This memo describes a search among 11 crystals that contain zinc for one with an effective hole mass of 2.5 mₑ, within 0.1 mₑ. Candidates are calculated one by one with LDA in VASP 6.6.1. The geometries were taken from an earlier relaxation with PBEsol.

The candidates and their band gap, as obtained in earlier calculations, are listed in the table below.

| candidate | band gap (eV) |
|---|---|
| HfZnSi2O7 (C2) | 4.0 |
| ZnH4SN2 (P2_1) | 3.0 |
| MgZnSi2O6 (I222) | 3.8 |
| Mg3Zn2O5 (R-3m) | 2.4 |
| MgZn3Hg2S6 (Cm) | 0.8 |
| ZnAl3GaCdO8 (R3m) | 2.9 |
| ScZnInO4 (R3m) | 1.8 |
| Zn3HgTe4 (Cm) | 0.5 |
| ZnCd3Te4 (P3m1) | 0.6 |
| ZnBe3Cd2Te3Se3 (P31m) | 1.2 |
| ZnH4SeN2 (P2_1) | 2.3 |

The selection relies on a trend seen in earlier results for crystals that contain zinc: those with a larger band gap mostly have a larger effective hole mass. For MgZn3Hg2S6, the first candidate, the calculated effective hole mass is 0.4 mₑ. Since the result falls short of the target, the next candidate should have a larger band gap. This is MgZnSi2O6 (3.8 eV), which gives 2.6 mₑ. This is the crystal that was sought, and the search ends.